Screening of crystals that contain zirconium by density

Target: density of 4.706 g/cm³, within 0.200 g/cm³, among 17 crystals that contain zirconium. Method r2SCAN, program VASP, one candidate per run.

The candidates are listed with their known mean atomic masses:

```
candidate   structure  mean atomic mass (u)
Ba2ZrO4        I4/mmm                  61.4
Ca2ZrSnS6      P2_1/c                  48.2
ZrTe          WC type                 109.4
Zr3C2            R-3c                  59.5
Zr3C2        P6_3/mmc                  59.5
Zr2TaC3         P-3m1                  66.6
Zr2Hf2CN3        C2/m                  74.2
Zr2Sn2SeS7         Cm                  60.3
ZrSiO4          P-4m2                  30.6
ZrPt6Si6       P6/mmm                 110.0
ZrNb3C2N2          Pm                  52.7
Zr2Rh          I4/mcm                  95.1
Zr2Al          I4/mcm                  69.8
Zr2InAgO6       I-42m                  50.1
ZrNbC            P3m1                  65.4
ZrTiSi2          Pmm2                  48.8
Zr2CN4          P-3m1                  35.8
```

The selection was guided by earlier results for crystals that contain zirconium, according to which those with a higher mean atomic mass mostly have a higher density. First run, ZrNbC: density 7.026 g/cm³. Since the result is too high, Zr2CN4 follows, its mean atomic mass being lower at 35.8 u. It gives 4.724 g/cm³. This matches the target within the tolerance, and the search ends with this crystal.